Calculations with PBEsol in GPAW are used to find at which biaxial strain in the (0001) plane the in-plane stress of Ba2LaTaO6 (R-3) comes to -2.95 GPa, within 0.40 GPa. Calculations can be done at -2, -1, +1 and +2 % only.

The first run, at +2 %, gives 4.53 GPa. The current result is too high. It is known that more stretching needs more tensile stress. This points to +1 %, which gives 2.28 GPa.

From a straight line through the last two points, the target lies at about -1.3 %. The run at -1 % gives -2.23 GPa. The direction was right, the step too short. We continue to -2 % and get -4.27 GPa. -2 % and -1 % are neighbours, and the target of -2.95 GPa falls between their results. Neither is within the tolerance. No setting meets the target. The nearest result is -2.23 GPa, from -1 %. Linear interpolation puts the target at about -1.4 %.